The question is at which share of Ge replaced by Si the mean nearest-neighbour distance of Ge2AsP (single layer) reaches 2.335 Å, within 0.004 Å. I answered it with PBE calculations in GPAW. My runs are limited to 0, 33.3, 66.7, 83.3 and 100 %, with nothing in between.

First I tried 100 %. That gives 2.326 Å.

A run at one limit of the range gave a value that is too low. The search can only move inward from there. Next comes 66.7 %, with a result of 2.347 Å.

Fitting a straight line to the last two points puts the target near 86 %, so I ran the closest available setting, 83.3 %, and got 2.336 Å.

This one is on target: 83.3 % gives 2.336 Å. In total I needed three runs.